Searching crystals of four elements for a target bulk modulus

Among 14 crystals of four elements, I looked for one with a bulk modulus of 135.12 GPa, within 7.00 GPa. I calculated the bulk modulus with PBEsol in Quantum ESPRESSO, one candidate at a time. The table below lists the mean nearest-neighbour distance of each candidate, taken from earlier calculations.

| candidate | structure | mean nearest-neighbour distance (Å) |
|---|---|---|
| Al3SbAsP | P3m1 | 2.447 |
| MgZn2SeS2 | I-4m2 | 2.372 |
| CaScGeH | P-6m2 | 2.365 |
| Rb2KAuO | P4/mmm | 2.881 |
| Al2GaAsN2 | I-4m2 | 2.031 |
| Na3CaBiSe4 | P-43m | 2.831 |
| YScP2O8 | I-4m2 | 1.663 |
| AlGaIn2Sb4 | P3m1 | 2.712 |
| AlGa2InO6 | R3 | 1.930 |
| CaYPS | P4/mmm | 2.801 |
| MgZr2IN3 | P4/mmm | 2.299 |
| AlGaBiP | P3m1 | 2.463 |
| LiHfAlPd | F-43m | 2.716 |
| AlGaB2N4 | R3m | 1.664 |

Earlier results show that, among crystals of four elements, a larger mean nearest-neighbour distance mostly goes with a lower bulk modulus. This guided which candidate I tried next.

1. The search began with LiHfAlPd, which gave a bulk modulus of 127.97 GPa.
2. That is too low, so I moved to a crystal with a smaller mean nearest-neighbour distance: AlGaIn2Sb4, at 2.712 Å. It gave 47.18 GPa.
3. Here AlGaIn2Sb4 went the wrong way, contrary to the rule of thumb. Clearly more than the mean nearest-neighbour distance matters, and I went on from there. To bring the value up, I turned to a crystal with a smaller mean nearest-neighbour distance. That was MgZr2IN3, at 2.299 Å, which gave 112.94 GPa.
4. Following a straight line through the last two results leads to a mean nearest-neighbour distance of about 2.160 Å. I ran Al2GaAsN2, the nearest remaining candidate at 2.031 Å, and obtained 132.66 GPa.

With this result within the tolerance, the search is over after four runs, and this is the crystal I was after.